# Screening surface energies of films that contain molybdenum

The aim is a surface energy of 2.961 J/m², within 0.100 J/m², among 15 films that contain molybdenum. Each candidate gets its own LDA calculation in Quantum ESPRESSO.

From earlier runs, the mean nearest-neighbour distance of each candidate is as follows.

| candidate | crystal structure | film | mean nearest-neighbour distance (Å) |
|---|---|---|---|
| WMoC2S2(010) | Cm | 5.6 Å | 1.8944 |
| WMoSi4(100) | C2/m | 15.6 Å | 2.5436 |
| WMo(100) | Cmmm | 6.3 Å | 2.5774 |
| WMoN2(11-20) | P6_3/mmc | 5.6 Å | 2.0579 |
| WMo4(010) | Fmmm | 6.6 Å | 2.6369 |
| Mo2N(10-11) | R-3m | 12.2 Å | 2.0814 |
| Ru3Mo(0001) | P6_3/mmc | 8.6 Å | 2.5283 |
| Mo2P2O(0001) | R-3m | 12.4 Å | 2.0408 |
| Ni3Mo(100) | Pmmn | 4.1 Å | 2.3807 |
| TiTaWMo(010) | Cmm2 | 6.8 Å | 2.6677 |
| Nb2W3Mo2(001) | C2/m | 14.0 Å | 2.6371 |
| TaMoN2(10-10) | P-3m1 | 9.9 Å | 2.1169 |
| TiMo(010) | Cmme | 6.8 Å | 2.5724 |
| MoB(110) | I4_1/amd | 5.5 Å | 2.0243 |
| HfMoCN(11-20) | P3m1 | 7.4 Å | 2.0819 |

For films that contain molybdenum, past results show a larger mean nearest-neighbour distance usually together with a higher surface energy. Candidates are picked accordingly. A first calculation on Nb2W3Mo2(001) returns 3.982 J/m². With the value too high, Ni3Mo(100) comes next for its smaller mean nearest-neighbour distance of 2.3807 Å, and it gives 2.693 J/m². Too low. Next is Ru3Mo(0001), which has a larger mean nearest-neighbour distance (2.5283 Å), giving 2.933 J/m². That matches the target within tolerance, and the search ends with this crystal.